To find which of 9 crystals of space group P-3m1 that contain oxygen has a band gap of 3.345 eV, within 0.040 eV, we run PW91 calculations in SIESTA on one candidate at a time. The structures themselves were relaxed with PBE, not with the method used for the values.

Each candidate's mean atomic mass is already available:

```
candidate   mean atomic mass (u)
Sr3Zr2HfO9                    51
LaLuAl2O6                     46
Ba3Zr2HfO9                    61
LaYSc2O6                      41
LaAl2BiO6                     50
LaScAl2O6                     33
Zr2HfGe3O9                    48
V2Tl4O7                       79
Ca3Zr2HfO9                    42
```

We can use a trend from earlier results: in crystals of space group P-3m1 that contain oxygen, a higher mean atomic mass usually comes with a smaller band gap.

The first candidate is Ba3Zr2HfO9, with a band gap of 3.184 eV. The result is below the target, so we move to a lower mean atomic mass. The crystal Sr3Zr2HfO9, at 51 u, gives 3.343 eV. This crystal meets the target within the tolerance, and the search ends after two runs.